In this exercise we ask at which thickness of a film with (10-10) faces the band gap of CdTe (wurtzite) reaches 1.09 eV, within 0.04 eV. We answer it with PBE calculations in CP2K. Keep in mind that results can be obtained for 4, 8.1, 12.1 and 16.2 Å only, so those are the settings we can check.

Run one is at 4 Å and yields 1.86 eV.

We began at one end of the range and got a value above the target. The search can only continue in one direction now. Trying 8.1 Å gives 1.45 eV.

We moved in the right direction, just not far enough. The next run, at 12.1 Å, gives 1.23 eV.

Still short of the target after a step in the right direction. We try 16.2 Å, further on, and get 1.09 eV.

This meets the target of 1.09 eV within the tolerance, which took four runs in all.